Using VASP with PBEsol, runs at several settings were made to find the biaxial strain in the (110) plane at which the volume per atom of ZnCo3Ni3Pd (P4mm) is 11.209 Å³, within 0.009 Å³. Only the settings -1.5, -1, -0.5 and 0 % were available for the runs.

A first run was made at -0.5 % and gave 11.228 Å³. It is known that stretching a crystal usually gives it more volume. As the current value was too high, this pointed towards -1.5 %, and that run returned 11.136 Å³.

Since the results at -1.5 % and -0.5 % lie on either side of the target, the next step is -1 %, which lies between them and gives 11.182 Å³. Neither -1 % nor -0.5 % meets the tolerance, although the target of 11.209 Å³ lies between their results and the two settings are neighbours. The closest result is 11.228 Å³, from -0.5 %. Drawing a straight line between both results gives about -0.71 % for the target.